## Adjusting the pressure to give Cu2AgSn (R3m) a chosen density

Here I looked for the pressure that gives Cu2AgSn (R3m) a density of 10.10 g/cm³, allowing a deviation of 0.03 g/cm³. All runs used PBEsol in VASP. Since the calculations can only be done at 0, 2, 4 and 8 GPa, the question really comes down to which of these settings gets closest.

Starting at 0 GPa, the value is 9.50 g/cm³.

The current result is too low, and pressure raises the density. Putting those two together, the next setting to try was 4 GPa. It gave 9.81 g/cm³.

A linear estimate from the last two runs suggests 7.7 GPa. I ran the nearest available setting, 8 GPa, and got 10.08 g/cm³.

Since this is within the tolerance, the search is finished, with three runs in total.